Which of 14 crystals that contain indium has a minimum direct gap of 1.383 eV, within 0.080 eV? To answer this, the minimum direct gap is calculated for one candidate at a time with HSE06 in the unnamed code. The crystal structures were relaxed beforehand with PBE.

The table below gives the mean atomic mass of each candidate, which is available in advance.

\begin{tabular}{lr}
\hline
candidate & mean atomic mass (u) \\
\hline
Sc4Al3InN8 (C2/m) & 30.5 \\
Ga3InO6 (R-3) & 42.0 \\
ScInN2 (P4/mmm) & 46.9 \\
ScInN2 (R-3m) & 46.9 \\
Zn4GaInO7 (P6\_3/mmc) & 42.9 \\
Sc3In2N5 (I4/mmm) & 43.5 \\
Zn2InCuSe4 (I-42m) & 78.1 \\
In2WO6 (P4\_2/mnm) & 56.6 \\
AlIn2N3 (P6\_3mc) & 49.8 \\
InAs (wurtzite) & 94.9 \\
Ga2In3N5 (R3m) & 55.4 \\
Y2Sc2InN5 (C2/m) & 45.3 \\
AlGaIn2P4 (P3m1) & 56.3 \\
ScIn3C3 (P6\_3/mmc) & 60.8 \\
\hline
\end{tabular}

Guided by earlier results for crystals that contain indium, in which a higher mean atomic mass mostly came with a smaller minimum direct gap, the search picks its candidates accordingly.

The first candidate is InAs, with a calculated minimum direct gap of 0.177 eV.

A lower mean atomic mass is needed after this low result, and Zn2InCuSe4, at 78.1 u, is calculated next, giving 1.292 eV.

Because the last result is too low, ScIn3C3 is chosen next for its lower mean atomic mass, 60.8 u. It yields 1.000 eV.

Against expectation from the mean atomic mass, the value for ScIn3C3 lies further from the target. Other factors evidently play a part, and the search continues. A lower mean atomic mass is needed after this low result, and Ga2In3N5, at 55.4 u, is calculated next, giving 0.896 eV.

With Ga2In3N5, the value moves away from the target despite the rule of thumb, so the mean atomic mass cannot be all that counts. The search proceeds. Since the result falls short of the target, the next candidate is ScInN2 (P4/mmm), with a lower mean atomic mass of 46.9 u. Its result is 1.782 eV.

Joining the last two results by a straight line gives a mean atomic mass of roughly 50.7 u for the target. With a mean atomic mass of 49.8 u, AlIn2N3 is the closest of those left, and its result is 1.400 eV.

With a result of 1.400 eV, AlIn2N3 meets the target of 1.383 eV, and the search ends after six runs.